This entry records the search for a crystal, among 13 films that contain selenium, with a surface energy of 0.22 J/m², within 0.01 J/m². The surface energy is calculated with PET-MAD-S 1.6 in UPET, one candidate at a time.

The following table lists the mean nearest-neighbour distance of the candidates, taken from previous calculations.

```
candidate	crystal structure	film	mean nearest-neighbour distance (Å)
CaSe(001)	rock salt	11.8 Å	2.94
MgZn3CdSe5(11-20)	R3m	4.1 Å	2.41
PbSe(110)	rock salt	8.7 Å	2.86
Cd2HgTe2Se(11-20)	P3m1	4.5 Å	2.67
Zn2SeS(11-20)	P3m1	3.9 Å	2.30
Zn4CdTeSe4(11-20)	R3m	8.2 Å	2.45
Zn3Cd2SeS4(11-20)	R3m	5.9 Å	2.35
ZnHgSe2(11-20)	R3m	10.4 Å	2.48
GaInSe2(110)	P4/mmm	8.6 Å	2.80
Zn5Se2S3(11-20)	R3m	5.9 Å	2.30
SnPbTeSe(11-20)	R3m	8.7 Å	2.86
Cd5Te2Se2S(11-20)	R3m	4.5 Å	2.60
Zn5SeS4(100)	Imm2	7.7 Å	2.29
```

Earlier results for films that contain selenium show that those with a larger mean nearest-neighbour distance mostly have a lower surface energy. This trend guides the choice of the next candidate. Calculated first, Zn4CdTeSe4(11-20) gives a surface energy of 0.30 J/m². Too high, so Cd2HgTe2Se(11-20) is tried next, with a larger mean nearest-neighbour distance of 2.67 Å. Its result is 0.21 J/m². This is close enough to the target of 0.22 J/m², and the search concludes with this crystal after two runs.